The aim is to identify the strain along [001] under uniaxial stress for which Ge (diamond) exhibits a volume per atom of 24.222 Å³ within 0.020 Å³. The calculations employ PBE as implemented in CP2K. Runs could be performed exclusively at -2, -1, 0, +1 and +2 %, and no intermediate settings were considered.

A first calculation is made at 0 %, giving 23.987 Å³.

The current value is too low. As stretching a crystal usually gives it more volume, the appropriate next setting is +2 %, for which the calculation returned 24.224 Å³.

The value thus meets the target of 24.222 Å³ within the stated tolerance, and the search ends here after two runs.